At what biaxial strain in the (001) plane does Al3Cu2Ir (Cmmm) reach a density of 8.475 g/cm³, to within 0.010 g/cm³? To find out, we run PET-OMAD-S calculations in UPET at several settings. The settings available for a run are 0, +1.2, +2.4 and +3.6 %, and nothing in between.

To begin, we calculate at +2.4 %. The result is 8.313 g/cm³.

We know that stretching a crystal usually lowers its density. With the current value too low, the workflow steps to 0 % and obtains 8.479 g/cm³.

So 0 % is the setting we were looking for, with a value of 8.479 g/cm³, found in two runs.